Calculations with PBEsol in the unnamed code were used to find the biaxial strain in the (001) plane giving ThNi2Ge2 (I4/mmm) a mean nearest-neighbour distance of 2.5154 Å, within 0.0008 Å. Runs were possible only at the following settings: -0.75, 0, +0.75 and +1.5 %.

The first run, at 0 %, gave 2.5177 Å.

The value so far was too high. Since stretching a crystal usually moves its atoms apart, the next run used −0.75 %, which gave 2.5136 Å.

The search stopped here with no setting inside the tolerance. The target, 2.5154 Å, lay between the results of the adjacent settings −0.75 % and 0 %, and neither was within the tolerance. Of the two, −0.75 % was closer, with 2.5136 Å. A straight line between the results met the target at about −0.42 %.